The task is to determine the pressure that brings the mean nearest-neighbour distance of B5As3N2 (Imm2) to 1.747 Å, allowing a deviation of 0.002 Å. Each run is a PBE calculation in VASP. Consider only 0, 4, 8, 12 and 16 GPa, since runs at any other setting are not possible here.

At 0 GPa, the calculation yields 1.760 Å. The current result is too high. It is known that pressure usually brings the atoms closer together. The search therefore moves to 4 GPa, which gives 1.748 Å. The value is accepted. In total, two runs were made.